# Search over pressure for a wanted lattice parameter c of TiVO4 (I-4m2)

What pressure brings the lattice parameter c of TiVO4 (I-4m2) to 9.1348 Å, within 0.0400 Å? This was settled by calculations with PBEsol, using Quantum ESPRESSO. Runs can only be carried out at the following settings: 0, 4, 8, 12 and 16 GPa.

At 0 GPa, the first run gave 9.3619 Å. So far the value is too high. The next setting, 4 GPa, was picked on the side indicated by the fact that pressure usually shortens the lattice parameters, and it gave 9.1620 Å. The target of 9.1348 Å is met within the tolerance, so no further runs were needed.